### Setting the volume per atom of ZnCd2HgS4 (P3m1) through the biaxial strain in the (0001) plane

Which biaxial strain in the (0001) plane brings the volume per atom of ZnCd2HgS4 (P3m1) to 23.02 Å³? We accept anything within 0.04 Å³. To find out, we run PET-OMAD-S in UPET. There are runs at -1.6, -0.8, 0, +0.8 and +1.6 %. Those are the only settings we can use.

First try: 0 %. That gives 23.45 Å³.

Right now we are too high. From physics, stretching a crystal usually gives it more volume. So the next run should use −0.8 %. That run gives 23.24 Å³.

The last two runs define a straight line. That line reaches the target around −1.64 %. So we go to −1.6 %, which gives 23.02 Å³.

That is close enough to the target. The search took three runs.

The table below lists every run described so far. They appear in the order in which they were done.

| strain (%) | volume per atom (Å³) |
|---|---|
| 0 | 23.45 |
| −0.8 | 23.24 |
| −1.6 | 23.02 |